Using PBE in VASP 6.6.1, I look for the share of S replaced by Se at which the density of ZnS (zinc blende) equals 4.6 g/cm³, within 0.1 g/cm³. I can only run the calculations at 0, 25, 50, 75 and 100 %, so the answer must be picked from these settings.

I begin with 25 %, which yields 4.3 g/cm³. The result falls short of the target, and a single run gives no direction. I therefore try 50 %, which yields 4.6 g/cm³. That is close enough to 4.6 g/cm³, and the search ends.